The question addressed is at which pressure the shortest interatomic distance of Lu3SnC (Pm-3m) reaches 2.32 Å, within 0.01 Å. This is answered by PBEsol calculations in the unnamed plane-wave code. Runs are possible at -2, -1, 0, 3, 7, 15, 30, 50, 75 and 100 GPa and at no other settings.

A first run was made at 0 GPa, giving 2.34 Å. With the value so far being too high, the search is moved towards 15 GPa, because pressure usually brings the atoms closer together. This run gives 2.25 Å. The linear estimate based on the last two runs is about 3.3 GPa. Since 3 GPa is the nearest available setting, it was chosen, giving 2.32 Å. As the target is reached within the tolerance, the search is stopped. Three runs were made in all.

The runs reported so far are collected in the following table, in the order in which they were made.

```
pressure (GPa)  shortest distance (Å)
0                                2.34
15                               2.25
3                                2.32
```